## Dependence of the volume per atom of Zr4Al3C6 (P6_3/mmc) on strain along [0001] under uniaxial stress

Using PBEsol in Quantum ESPRESSO, we search for the strain along [0001] under uniaxial stress at which Zr4Al3C6 (P6_3/mmc) has a volume per atom of 12.37 Å³, to within 0.02 Å³. Calculations are available only at -3, -1.5, 0, +1.5 and +3 %.

Starting at +1.5 %, we obtain 12.24 Å³.

It is known that stretching a crystal usually gives it more volume. As the result was too low, the search moved to +3 % and obtained 12.36 Å³. With this, the search for 12.37 Å³ is complete after two runs.